### Finding the pressure that gives LuInCu2 (Heusler) the wanted mean nearest-neighbour distance

Here the target is a mean nearest-neighbour distance of 2.7491 Å for LuInCu2 (Heusler), within 0.0060 Å, and the quantity we vary is the pressure. Calculations are done with PBE in VASP 6.6.1. Keep in mind that calculations are available only at 0, 5, 10 and 15 GPa, so the answer has to be one of these settings.

We start at 15 GPa and obtain 2.7300 Å. So far the result is too low. Recall that pressure usually brings the atoms closer together. Following that, we try 10 GPa next and obtain 2.7617 Å. Neither 10 GPa nor 15 GPa gives a result within the tolerance, although the target of 2.7491 Å lies between them and they are adjacent settings. The closest result is the one for 10 GPa, namely 2.7617 Å. A straight-line estimate between the two places the target at about 12.0 GPa.